### Band gap search among crystals that contain indium

Search among 8 crystals that contain indium for a band gap of 1.76 eV (tolerance 0.08 eV). Each candidate run separately, r2SCAN in GPAW 26.7.0. Input structures: relaxed with LDA. Candidates with their known mean atomic mass:

```
candidate           mean atomic mass (u)
Al3InN4 (Pm-3m)                    31.47
Y2ScAlGaIn3N8 (Cm)                 48.50
YInCu4 (F-43m)                     76.32
GaInAsP (R3m)                      72.61
In2AsP (P-4m2)                     83.88
ScAl2InN4 (P3m1)                   33.72
YScGaInN4 (P2/m)                   46.80
YInAu4 (F-43m)                    165.27
```

Among crystals that contain indium, those with a higher mean atomic mass have mostly had a smaller band gap in earlier results, so the search uses mean atomic mass as a guide.

Start with YInCu4: 0.00 eV.

To bring the result up, Al3InN4 is calculated next, with a lower mean atomic mass of 31.47 u. It gives 2.75 eV.

Estimate by straight line: mean atomic mass ≈ 47.62 u. Next YScGaInN4 (46.80 u): 1.96 eV.

From the last two results, linearly, target at mean atomic mass ≈ 50.68 u. Y2ScAlGaIn3N8 comes closest with 48.50 u and gives 1.75 eV.

Y2ScAlGaIn3N8 reaches 1.75 eV, which meets the target. Four runs in total.